# Finding the pressure at which KLaAs (Imm2) reaches a target lattice parameter c

This section determines which pressure brings the lattice parameter c of KLaAs (Imm2) to 16.4110 Å within 0.0200 Å, using r2SCAN in VASP 6.6.1. Calculations are available only at 0, 2, 4 and 6 GPa.

The first run, at 0 GPa, gives 16.6380 Å. So far the value is too high. It is known that pressure usually shortens the lattice parameters. The next run accordingly used 2 GPa and obtained 16.5221 Å. A linear estimate from the last two runs places the target near 3.9 GPa. The closest setting that can be used is 4 GPa, and it yields 16.4224 Å. This lies within the tolerance, and the search ends after three runs.

The table below lists all runs described above in the order in which they were carried out.

<table>
<tr><th>pressure (GPa)</th><th>c (Å)</th></tr>
<tr><td>0</td><td>16.6380</td></tr>
<tr><td>2</td><td>16.5221</td></tr>
<tr><td>4</td><td>16.4224</td></tr>
</table>